This search looks for the biaxial strain in the (001) plane that brings the volume per atom of HfGe2SnO8 (Cmm2) to 11.17 Å³, to within 0.02 Å³, using MACE-MPA-0+D3(BJ) calculations in MACE. Only the settings 0, +0.75, +1.5 and +2.25 % are supported for runs.

The search starts at 0 %, where the result is 10.94 Å³. +1.5 % is chosen next because the value is too low and stretching a crystal usually gives it more volume. The calculation returns 11.17 Å³. This value is close enough to the target, and the search stops here.